The task is to find the biaxial strain in the (001) plane at which the volume per atom of Al2CuAg (P2/m) reaches 14.92 Å³, within 0.03 Å³. PET-OMAD-S calculations in UPET provide the answer. The setup permits calculations at -1.2, 0, +1.2 and +2.4 % and at no other settings.

Starting at 0 %, the result is 14.74 Å³. The current result is too low, and stretching a crystal usually gives it more volume. The search therefore tries +2.4 % next and obtains 15.17 Å³.

A linear estimate from the last two results points to roughly +1.0 %, so the next run goes to +1.2 %, the closest available setting, and returns 14.93 Å³. This is close enough to 14.92 Å³ to meet the tolerance, so no further runs follow.